The search covers 8 crystals of space group I4/mmm and looks for a basal-plane product of resistivity and mean free path of 8.72 ×10⁻¹⁶ Ω m², allowing 0.40 ×10⁻¹⁶ Ω m². Candidates are calculated singly with PBEsol, using the unnamed code. For each candidate, the volume per atom is known from previous calculations. The values are as follows.

\begin{tabular}{lr}
\hline
candidate & volume per atom (Å³) \\
\hline
BaNi2As2 & 19.3 \\
Hf2Au & 19.8 \\
HfTi2CN2 & 10.3 \\
VSi2 & 12.5 \\
WGe2 & 14.9 \\
TaSi2 & 14.4 \\
NbSi2 & 14.5 \\
Zr2VN3 & 10.9 \\
\hline
\end{tabular}

Earlier results for crystals of space group I4/mmm indicate that a larger volume per atom mostly goes with a larger basal-plane product of resistivity and mean free path, and the workflow uses this to choose among the candidates.

The first candidate is Hf2Au, whose basal-plane product of resistivity and mean free path comes out as 18.86 ×10⁻¹⁶ Ω m². Since the result lies above the target, a crystal with a smaller volume per atom is taken next: WGe2, at 14.9 Å³, which gives 27.64 ×10⁻¹⁶ Ω m². The result for WGe2 moved away from the target, against the rule of thumb, which shows that volume per atom is not all that matters. The search continues. With the last result too high, HfTi2CN2 is chosen next for its smaller volume per atom of 10.3 Å³. Its calculation gives 8.61 ×10⁻¹⁶ Ω m². The result matches the target of 8.72 ×10⁻¹⁶ Ω m² within the tolerance, so the search stops with this crystal.